For WSi2 (I4/mmm), the strain along [100] under uniaxial stress is sought at which a density of 9.77 g/cm³ is obtained, with a tolerance of 0.01 g/cm³. All runs were carried out with optB88-vdW in CP2K. Only the settings -2.25, -1.5, -0.75 and 0 % could be sampled in the runs.

The first calculation, at 0 %, gives 9.63 g/cm³. It is known that stretching a crystal usually lowers its density. With the value so far too low, −1.5 % was therefore calculated next, giving 9.73 g/cm³.

Assuming a linear dependence between the last two points, the target would be reached at about −2.10 %. At −2.25 %, the nearest setting available, 9.77 g/cm³ is obtained. With 9.77 g/cm³ at −2.25 %, the target is met. In total, three runs were required.